Using MACE-MPA-0 in MACE, we calculate the in-plane stress of SiGe3O8 (Immm) at several settings of the biaxial strain in the (001) plane, looking for the one that gives 15.7 GPa within 2.0 GPa. Runs are available at -3, -1.5, +1.5 and +3 % and at no other settings.

To begin, we try −3 %. The result is −22.7 GPa. Our current value is too low. Because more stretching needs more tensile stress, the next run uses −1.5 %, and the result is −10.5 GPa.

The straight line through our last two points crosses the target near +1.7 %. Running at +1.5 %, the closest setting, gives 9.1 GPa. A linear estimate from the last two runs points to about +2.5 %. The nearest setting available is +3 %, and there the result is 16.9 GPa. That is within the tolerance, and no further runs are needed.